### Searching among crystals of three elements for a target volume per atom

Which of 14 crystals of three elements has a volume per atom of 22.893 Å³, within 0.900 Å³? The volume per atom is calculated for one candidate at a time, with PBEsol in the unnamed plane-wave code.

The candidates and their known mean atomic mass are as follows.

| candidate | structure | mean atomic mass (u) |
|---|---|---|
| Co4BC | Fdd2 | 43.09 |
| Cs4Au6S5 | P31m | 124.92 |
| BaTiO3 | P4mm | 46.64 |
| CaCuSb | P6_3/mmc | 75.13 |
| ZrZn2Ge | P4/mmm | 73.65 |
| TiVC2 | R-3m | 30.71 |
| Ti3CrN4 | C2/m | 31.45 |
| AlIn3Se4 | Pm-3m | 85.92 |
| KBiF4 | Cmmm | 54.01 |
| La4InTe3 | I4/mmm | 131.66 |
| TiMoN | Imma | 52.61 |
| Fe6CuPt | P4/mmm | 74.21 |
| Zn3GaN4 | P-43m | 40.24 |
| CaZn5O6 | P3m1 | 38.58 |

For crystals of three elements, earlier results indicate that a higher mean atomic mass mostly goes with a larger volume per atom, and the choice of candidates is guided by this.

Starting with La4InTe3, the volume per atom is found to be 32.952 Å³. Too high. We move to a lower mean atomic mass and take CaCuSb, whose mean atomic mass is 75.13 u. The result is 22.537 Å³. Since this is within the tolerance, this crystal is the one that was looked for.